### Setting the pressure for a target change in volume per atom in ZrHfO4 (R-3m)

For ZrHfO4 (R-3m), the goal is a change in volume per atom of −1.674 %, with a tolerance of 0.080 %. The setting to vary is the pressure, and each run is a PBEsol calculation in VASP 6.6.1. The available runs cover 1.5, 3, 4.5 and 6 GPa and nothing in between.

We start at 3 GPa and obtain −1.104 %.

To see which way the value moves after a first result that is too high, we add a run at 6 GPa and obtain −2.153 %.

A linear estimate from the last two results points to about 4.6 GPa. We run the nearest available setting, 4.5 GPa, and get −1.635 %.

With the target reached within the tolerance, no further runs are needed. In total the search took three runs.